The task is to find the biaxial strain in the (0001) plane at which Mn5Si3 (P6_3/mcm) has a density of 6.568 g/cm³, to within 0.030 g/cm³. The calculations use PBEsol in VASP 6.6.1. Only the following settings are available for runs: -3, -1.5, 0, +1.5 and +3 %.

Starting at 0 %, we find 6.850 g/cm³.

The value so far is too high. Since stretching a crystal usually lowers its density, the next setting should be +1.5 %. The run at +1.5 % gives 6.707 g/cm³.

If the value changes linearly, the target lies at about +3.0 %. So we take +3 %, the nearest setting, and find 6.567 g/cm³.

Since this is within the tolerance, the search is finished after three runs.